Crystal selection by ionisation energy among films with (11-20) faces

Using VASP and PW91, the ionisation energy is calculated for candidates from a set of 12 films with (11-20) faces, one at a time, until a value within 0.060 eV of 4.595 eV is found. Structures used in these calculations had been relaxed with PBEsol. The candidates and their band gap, as obtained in earlier calculations:

```json
[
  {"candidate": "ZnCdSe2(11-20)", "crystal structure": "P3m1", "film": "8.3 Å", "band gap (eV)": 1.812},
  {"candidate": "HgZnTe2(11-20)", "crystal structure": "R3m", "film": "8.9 Å", "band gap (eV)": 1.129},
  {"candidate": "MgZnTe2(11-20)", "crystal structure": "R3m", "film": "8.8 Å", "band gap (eV)": 2.139},
  {"candidate": "AgInTe2(11-20)", "crystal structure": "R3m", "film": "6.9 Å", "band gap (eV)": 0.397},
  {"candidate": "GaAlP2(11-20)", "crystal structure": "R3m", "film": "11.6 Å", "band gap (eV)": 1.173},
  {"candidate": "SiGeSn2(11-20)", "crystal structure": "R3m", "film": "8.5 Å, H-capped", "band gap (eV)": 0.742},
  {"candidate": "AlInCO(11-20)", "crystal structure": "P3m1", "film": "8.7 Å", "band gap (eV)": 0.155},
  {"candidate": "GaInSb2(11-20)", "crystal structure": "P3m1", "film": "8.9 Å", "band gap (eV)": 0.929},
  {"candidate": "NaS(11-20)", "crystal structure": "P6_3/mmc", "film": "11.1 Å", "band gap (eV)": 1.270},
  {"candidate": "ZnCdSeS(11-20)", "crystal structure": "R3m", "film": "8.1 Å", "band gap (eV)": 1.834},
  {"candidate": "AlAgO2(11-20)", "crystal structure": "P6_3/mmc", "film": "7.2 Å", "band gap (eV)": 1.554},
  {"candidate": "SnPbTeS(11-20)", "crystal structure": "R3m", "film": "6.5 Å", "band gap (eV)": 0.369}
]
```

Among films with (11-20) faces, a larger band gap has mostly gone with a higher ionisation energy in earlier results. The next candidate is chosen on this basis.

Run 1, HgZnTe2(11-20): 5.093 eV. The value is too high. SiGeSn2(11-20), with its smaller band gap of 0.742 eV, is calculated next and yields 4.571 eV. This crystal is the one sought, and the search ends.